### Crystals of space group P2_1/m: locating a crystal with a prescribed Young's modulus

From 12 crystals of space group P2_1/m, a crystal with a Young's modulus of 69 GPa, within 5 GPa, was sought. Each candidate was calculated individually with PET-OMat-S+D3(BJ) in UPET 0.3.1.

Earlier calculations had given the mean nearest-neighbour distance of every candidate. These values are collected in the following table.

| candidate | mean nearest-neighbour distance (Å) |
|---|---|
| TiS3 | 2.247 |
| HfS3 | 2.327 |
| Si2GeN4 | 1.748 |
| W2TeSe3 | 2.567 |
| ZrS3 | 2.337 |
| CdHgBr2Cl2 | 2.705 |
| GaIn3Se4 | 2.590 |
| In3BiS6 | 2.564 |
| InBiSe3 | 2.774 |
| Sn2Se3S | 2.658 |
| Hg2SeS | 2.436 |
| Ge2SnN4 | 1.872 |

Among crystals of space group P2_1/m, earlier results showed that the Young's modulus was mostly lower where the mean nearest-neighbour distance was larger, and candidates were chosen accordingly. A first calculation for In3BiS6 yielded a Young's modulus of 53 GPa. As the last result was too low, the search moved to a smaller mean nearest-neighbour distance and took Hg2SeS (2.436 Å), giving 28 GPa. The result of Hg2SeS did not follow the expected trend and moved away from the target. This indicated that the mean nearest-neighbour distance did not account for everything, and the search proceeded. Since the value fell short of the target, the next candidate had a smaller mean nearest-neighbour distance. This was TiS3 (2.247 Å), which gave 67 GPa. With this result, the crystal that was looked for had been found.